## Tuning the volume per atom of Ca2GeO4 (I4/mmm) through the strain along [110] under uniaxial stress

The aim is to find the strain along [110] under uniaxial stress at which the volume per atom of Ca2GeO4 (I4/mmm) reaches 12.04 Å³, within 0.01 Å³. Calculations with vdW-DF-cx in SIESTA 5.4.2 are used to answer this. Runs can be performed at 0, +0.5, +1 and +1.5 %, and at no settings in between.

The first run, at 0 %, gives 11.93 Å³. At this point the result is too low. It is known that stretching a crystal usually gives it more volume. This points the search toward +0.5 %, where the value is 11.96 Å³. According to a straight line through the previous two runs, the target lies at about +1.83 %. At +1.5 %, the setting closest to this, the calculation gives 12.04 Å³. Since this falls within the tolerance, the search is finished.